Sought is the one among 13 crystals of three elements whose density equals 12.3 g/cm³ within 0.4 g/cm³. Each candidate is calculated in turn with PBE using SIESTA.

The mean atomic mass, already known, is listed for each candidate below.

<table>
<tr><th>candidate</th><th>mean atomic mass (u)</th></tr>
<tr><td>Ga3SbP2 (I-4m2)</td><td>65</td></tr>
<tr><td>ZrTaC2 (R-3m)</td><td>74</td></tr>
<tr><td>Mg2SeS (Cm)</td><td>40</td></tr>
<tr><td>GaAlSb2 (P-4m2)</td><td>85</td></tr>
<tr><td>HgCdSe2 (P3m1)</td><td>118</td></tr>
<tr><td>Mg2AlTl (F-43m)</td><td>70</td></tr>
<tr><td>VCo3Si8 (Cmmm)</td><td>38</td></tr>
<tr><td>ZnRh2O4 (spinel)</td><td>48</td></tr>
<tr><td>Zr2HfO6 (C2)</td><td>51</td></tr>
<tr><td>CdPtCl6 (R-3)</td><td>65</td></tr>
<tr><td>MgAu4Sn (F-43m)</td><td>155</td></tr>
<tr><td>Hf4C3N (Pm-3m)</td><td>96</td></tr>
<tr><td>TaAl2Rh (P4/mmm)</td><td>84</td></tr>
</table>

In earlier results for crystals of three elements, those with a higher mean atomic mass were mostly the ones with a higher density. This is used to pick the next candidate. For HgCdSe2, the first candidate, the result is 6.4 g/cm³. With the value below the target, MgAu4Sn is tried next for its higher mean atomic mass of 155 u. The result is 12.5 g/cm³. This is the crystal that was looked for, and the search ends here.